Finding the biaxial strain in the (100) plane that gives SnSe (Pnma) a chosen minimum direct gap

Calculations with B3LYP, run in VASP 6.6.1, can tell us at which biaxial strain in the (100) plane the minimum direct gap of SnSe (Pnma) comes to 1.672 eV, within a tolerance of 0.020 eV. These calculations start from structures that had already been relaxed, using rev-vdW-DF2 rather than the method applied here. The calculations can only be carried out at a fixed set of settings, namely -2.4, -1.2, 0, +1.2 and +2.4 %.

The search opens at -2.4 %, with a result of 1.547 eV. The first run already used a setting at one end of the available range, and its result came out too low. That leaves only settings on one side to try, so the next run uses -1.2 %. It gives 1.666 eV. That result lies within the tolerance, and the search ends here, after two runs.